**Finding the biaxial strain in the (001) plane at which NaBr (rock salt) reaches a given volume per atom**

The task is to determine at which biaxial strain in the (001) plane the volume per atom of NaBr (rock salt) comes to 28.688 Å³ within 0.080 Å³. Each run is a PBE calculation in SIESTA. The setting cannot be varied freely here, because results can be obtained at -1.2, 0, +1.2 and +2.4 % and at no other values.

The first run, at +1.2 %, gives 28.126 Å³. So far the value is too low. Since stretching a crystal usually gives it more volume, the next setting should lie on the side that corrects this, and we therefore try +2.4 %, which gives 28.644 Å³. The result lies within the tolerance, and the search for 28.688 Å³ is complete after two runs.